We want the share of Se replaced by S at which MgSe (zinc blende) has a mean nearest-neighbour distance of 2.485 Å, give or take 0.006 Å, and find it with PBEsol in VASP. Any answer must be taken from the settings that can actually be run, which are 0, 25, 50 and 100 %.

Starting at 100 %, the result is 2.446 Å.

With the first run at the end of the available range and its result too low, the search can only move one way. Next is 50 %, which gives 2.486 Å.

That is close enough to the target of 2.485 Å, and the search stops after two runs.